Selecting from crystals that contain nickel by their mean nearest-neighbour distances

The aim of this search is to find which of 13 crystals that contain nickel has a mean nearest-neighbour distance of 2.412 Å, within 0.008 Å. The mean nearest-neighbour distance is calculated with PET-OMat-S in UPET for one candidate at a time. The known values of the mean atomic mass for the candidates are collected in the following table.

```
candidate            mean atomic mass (u)
LiNiO2 (Fd-3m)                       24.4
MnZn2NiTe4 (Pmm2)                    94.3
Al3NiRu3 (Cm)                        63.3
Al4Ni3Cu2Ru (P3m1)                   51.2
Al4NiPt3 (R3)                        94.0
InNi4Ge3 (Im-3m)                     70.9
FeCo5NiPt (Immm)                     75.5
NiCu2Ru3Mo2 (C222)                   85.1
Mn3NiPdPt (Pmm2)                     87.5
NiCu2Pt (Cm)                         95.2
Ni2Cu3Pd4Sn3 (P3m1)                  90.8
InNiPdSb (Pmn2_1)                   100.4
Al2NiRh (C2/m)                       53.9
```

For crystals that contain nickel, it is known from earlier results that the mean atomic mass and the mean nearest-neighbour distance mostly rise together: those with a higher mean atomic mass tend to have a larger mean nearest-neighbour distance. This served as a guide in choosing.

As a starting point, InNi4Ge3 is calculated, giving a mean nearest-neighbour distance of 2.615 Å. With the result too high, Al4Ni3Cu2Ru is chosen next for its lower mean atomic mass of 51.2 u. It gives 2.415 Å. Since this lies within the tolerance, the crystal in question is the one sought, and the search stops after two runs.